## Selecting among crystals that contain indium by elastic constant C11

Among 13 crystals that contain indium, one with an elastic constant C11 of 252.2 GPa is wanted, to within 10.0 GPa. The elastic constant C11 is obtained for each candidate in turn with PET-OMat-S, using UPET 0.3.1.

The following table lists the volume per atom of the candidates, drawn from calculations carried out earlier.

```
candidate     structure  volume per atom (Å³)
In5As4P             R3m                  29.0
LiIn2Pt         Heusler                  18.0
GaIn4As3N2          R3m                  22.9
In2Pb       cubic Laves                  29.5
Ga2InN3           P-3m1                  10.9
In2Co3             R-3m                  15.5
ZrTaInC           P-6m2                  17.0
CaIn          CsCl type                  28.9
Al3In3As5P         P3m1                  25.9
InBN2             P-4m2                  10.2
InPb3             Fm-3m                  31.0
In2CdSnP4         I-42m                  26.3
InCo6BiN2        P4/mmm                  11.9
```

Among crystals that contain indium, a larger volume per atom has mostly gone with a lower elastic constant C11 in earlier results, and the choice of candidates is guided by this.

The first calculation, for InBN2, yields 350.8 GPa. Too high, so the search moves to a larger volume per atom. ZrTaInC, at 17.0 Å³, yields 240.8 GPa. Joining the last two results by a straight line gives a volume per atom of about 16.3 Å³ for the target. In2Co3, with 15.5 Å³, is the closest of those remaining and gives 162.1 GPa. This goes against the rule of thumb: In2Co3 lies further from the target, showing that volume per atom is not the whole story. The search goes on. Since the result falls short of the target, Ga2InN3 is chosen next for its smaller volume per atom of 10.9 Å³. Its value is 352.1 GPa. A linear estimate based on the last two results puts the required volume per atom at about 13.3 Å³. The nearest candidate left is InCo6BiN2, with 11.9 Å³, and the calculation gives 252.1 GPa. The calculation for InCo6BiN2 gives 252.1 GPa, which lies within the tolerance. The search ends here, after five runs.